Here 11 crystals of space group Pnma are screened for an electronic permittivity of 5.88, within 0.10. The electronic permittivity of each candidate is computed separately with PBEsol in the unnamed plane-wave code. The table below lists the band gap for each candidate. The values come from earlier calculations.

```
candidate  band gap (eV)
LaYSe3              1.67
PbCl2               3.75
YTa3O9              2.80
BiBrO               2.64
CaCl2               4.99
ScTa3O9             2.72
NaMgF3              6.86
CsSnBr3             2.25
Y3NbO7              3.06
BaCl2               4.88
PbBr2               3.05
```

Within crystals of space group Pnma, earlier results show a trend. Those whose band gap is larger mostly have an electronic permittivity that is lower. This trend guides which candidate is taken next.

The first candidate is BaCl2. Its electronic permittivity comes out as 3.39.

A result that is too low calls for a smaller band gap. The candidate YTa3O9 has 2.80 eV. It yields 5.58.

Line through the last two results: band gap ≈ 2.52 eV. Nearest candidate left is BiBrO at 2.64 eV. It gives 6.74.

Since the result is too high, ScTa3O9 is chosen next for its larger band gap of 2.72 eV. It yields 5.90.

With this result, the target of 5.88 is met within the tolerance. The crystal sought has thus been found.